At which biaxial strain in the (001) plane does the volume per atom of LaB6 (Pm-3m) come to 9.94 Å³, within 0.02 Å³? Calculations with PET-OMat-S in UPET 0.3.1 answer this. Calculations can be run only at the following settings: -2.4, -1.6, -0.8 and 0 %.

The first run, at −2.4 %, gives 9.79 Å³. So far the result is too low. It is known that stretching a crystal usually gives it more volume, and this points to −1.6 % as the next setting. That run gives 9.94 Å³. With this result inside the tolerance, the search for 9.94 Å³ is complete after two runs.